Among 10 crystals of three elements, one with a band gap of 4.145 eV, within 0.300 eV, was sought. Each candidate was calculated in turn with r2SCAN in the unnamed code.

Values of the mean nearest-neighbour distance from earlier calculations are given below for all candidates.

```
candidate	structure	mean nearest-neighbour distance (Å)
HfTiO4	P-3m1	1.85
Ca4ClF7	Pm	2.29
InAlN2	P-4m2	1.98
ZnPbF4	Cmc2_1	2.08
GaFe2Pt	F-43m	2.58
Ni2CuGe2	Pmma	2.41
ThSbSe	P4/nmm	3.04
Si2CO6	C2	1.48
ZrHf3N4	I4/mmm	2.26
PtIrSi	half-Heusler	2.44
```

Earlier results for crystals of three elements showed that those with a larger mean nearest-neighbour distance mostly had a smaller band gap. This guided the choice of candidates. The calculation for Ni2CuGe2, taken first, gave 0.000 eV. Since the value fell short of the target, HfTiO4, with its smaller mean nearest-neighbour distance of 1.85 Å, was taken next, giving 4.012 eV. The crystal sought had been found, after two runs.